We search 10 crystals that contain cadmium for a crystal whose elastic constant C11 is 57.4 GPa to within 4.0 GPa. Each candidate is calculated separately with WC, using SIESTA. Earlier calculations provide the volume per atom of all candidates, listed here.

<table>
<tr><th>candidate</th><th>volume per atom (Å³)</th></tr>
<tr><td>CdSe2 (Pa-3)</td><td>24.25</td></tr>
<tr><td>Zn3CdS4 (P3m1)</td><td>20.40</td></tr>
<tr><td>Cd3PbTe4 (P-43m)</td><td>36.87</td></tr>
<tr><td>Zn3Cd2Se2S3 (R3m)</td><td>23.11</td></tr>
<tr><td>ZnCd3Se4 (P-43m)</td><td>26.94</td></tr>
<tr><td>HfCdN2 (I4_1/amd)</td><td>12.59</td></tr>
<tr><td>MgCdO2 (P-4m2)</td><td>14.14</td></tr>
<tr><td>ZnCd3S4 (P-43m)</td><td>23.50</td></tr>
<tr><td>Cd2PbSe2S (P-3m1)</td><td>23.65</td></tr>
<tr><td>CaCdPF (P4/nmm)</td><td>17.79</td></tr>
</table>

The choice is guided by earlier results for crystals that contain cadmium, in which a larger volume per atom mostly goes with a lower elastic constant C11. First, MgCdO2 is calculated, with a result of 158.7 GPa. The result lies above the target, so we pick Zn3Cd2Se2S3, whose volume per atom of 23.11 Å³ is larger. Its result is 88.2 GPa. A linear estimate from the last two results places the target near a volume per atom of 27.03 Å³. The nearest remaining candidate is ZnCd3Se4 (26.94 Å³), which yields 72.2 GPa. Since the result is above the target, the next candidate should have a larger volume per atom. We choose Cd3PbTe4 (36.87 Å³), which gives 49.1 GPa. After four runs, we stop the search without having found the crystal we were looking for. The rule we followed, together with the values obtained so far, places the wanted volume per atom between 26.94 Å³ and 36.87 Å³. No candidate left on the list lies in that interval. The nearest value we obtained was 49.1 GPa, for Cd3PbTe4.